### Search over biaxial strain in the (100) plane for a chosen mean nearest-neighbour distance of Al2GaBN4 (I-42m)

I want the biaxial strain in the (100) plane at which Al2GaBN4 (I-42m) has a mean nearest-neighbour distance of 1.713 Å, to within 0.001 Å. The runs are PET-MAD-S 1.6+D3(BJ) calculations in UPET 0.3.1. Runs are possible at -0.8, 0, +0.8 and +1.6 % only, so I have to work with those points.

Run 1, at 0 %, gives 1.718 Å. The last result is too high, and stretching a crystal usually moves its atoms apart. I therefore chose -0.8 % as the next setting. Result: 1.713 Å. Close enough to 1.713 Å. I stop the search after two runs.